Here the goal is a volume per atom of 10.37 Å³ for ZrTiN2 (P-6m2), to within 0.03 Å³, by adjusting the biaxial strain in the (0001) plane. I did the calculations with PET-OMAD-S in UPET. I can only run the calculations at -1.5, -0.75, 0, +0.75 and +1.5 %, so the answer has to come from one of those settings.

I started at 0 % and got 10.52 Å³.
So far the value is too high. We know that stretching a crystal usually gives it more volume, so the next setting I tried was -1.5 %. It gave 10.28 Å³.
A linear estimate from the last two runs gives roughly -0.94 %, so the next run was at -0.75 %, the closest I can do, with 10.39 Å³.
That is within the tolerance, so I stopped there.